The task is to find which of 12 crystals of four elements reaches a volume per atom of 17.214 Å³ ±0.300 Å³. Candidates are run one by one with SevenNet-l3i5 in SevenNet. Candidates and their known mean atomic mass:

```
candidate	structure	mean atomic mass (u)
ScAlBi2O6	P4/mmm	59
EuPd2AsP	P4mm	94
In2SiSnO7	Cm	44
LaDyNi2C4	Amm2	58
CeCu2SiGe	I4mm	74
ZrHfTi2N4	I4/mmm	53
TaNbAsP	Imm2	95
Sr2TaSnO6	C2/m	57
Cs2TlBiBr6	Fm-3m	116
ZrHf2TiO8	I-4	52
ZnRePb2O6	Fm-3m	76
TaCrRu2N4	P3m1	61
```

For crystals of four elements, previous calculations show mean atomic mass and volume per atom mostly rising together: a higher mean atomic mass, a larger volume per atom. The choice follows from that. First candidate ZrHfTi2N4, result 10.926 Å³. Too low. A higher mean atomic mass should help, so the next candidate is CeCu2SiGe, with a mean atomic mass of 74 u. It gives 16.923 Å³. This crystal fits, so the search stops.